### Finding the strain along [11-20] under uniaxial stress that gives TaVCN (P31m) a target transverse strain

Question: at which strain along [11-20] under uniaxial stress does the transverse strain of TaVCN (P31m) come to 0.142 %, within 0.030 %? I answer it with r2SCAN calculations in VASP 6.6.1. Runs are possible at -1.5, -0.75, +0.75 and +1.5 % only.

I start at −1.5 %. It gives 0.332 %. The value so far is too high. Since a crystal that is stretched in one direction usually shrinks across it, I moved to +0.75 %, which gave −0.157 %. The last two points, joined by a straight line, put the target near −0.63 %. Closest available: −0.75 %. It gives 0.163 %. That meets the target of 0.142 %, and I end the search.